### Selection of a crystal by estimated Vickers hardness from crystals of space group P3m1

Which of 10 crystals of space group P3m1 has an estimated Vickers hardness of 3.47 GPa, within 0.10 GPa? The estimated Vickers hardness is calculated with MACE-MPA-0 in MACE, one candidate at a time.

Earlier calculations give the bulk modulus of each candidate:

| candidate | bulk modulus (GPa) |
|---|---|
| Al2InAs3 | 67.2 |
| Al2GaB3Sb6 | 66.5 |
| Ga6As3P2N | 73.7 |
| In6As3P2N | 61.6 |
| Al3InAs2N2 | 90.4 |
| GaAlP2 | 87.4 |
| Ga3AlN4 | 160.5 |
| SiGe3Sn2 | 58.0 |
| In6AsP2N3 | 74.8 |
| Al6As3P2N | 85.2 |

The search is guided by earlier results for crystals of space group P3m1, in which a higher bulk modulus mostly came with a higher estimated Vickers hardness.

Run 1: Al3InAs2N2, with an estimated Vickers hardness of 4.43 GPa.

The result exceeds the target. Next comes Al6As3P2N, whose bulk modulus is lower at 85.2 GPa. Result: 4.17 GPa.

Above target, so the next candidate is In6AsP2N3, with a lower bulk modulus of 74.8 GPa. It gives 4.07 GPa.

Too high. A crystal with a lower bulk modulus is chosen, Al2InAs3 (67.2 GPa), and gives 4.16 GPa.

Al2InAs3 moved the value away from the target. The bulk modulus is therefore not the only factor, and the search continues. Since the value is above the target, the search moves to a lower bulk modulus. In6As3P2N, at 61.6 GPa, yields 3.40 GPa.

This crystal is the one sought, and the search stops after five runs.